The minimum direct gap of CdF2 (fluorite) as a function of thickness of a film with (111) faces

The goal is a minimum direct gap of 3.268 eV for CdF2 (fluorite), with a tolerance of 0.004 eV. We vary the thickness of a film with (111) faces and calculate each case with PBE in VASP. Only a fixed set of settings can be run: 9.5, 12.7, 15.9 and 19 Å.

The first run, at 15.9 Å, gives 3.290 eV. The result is too high, but one point alone does not show the direction. A second run at 12.7 Å gives 3.315 eV.

That step took us away from the target. We turn around and try 19 Å, obtaining 3.270 eV. This is within the tolerance of the target, so the search ends after three runs.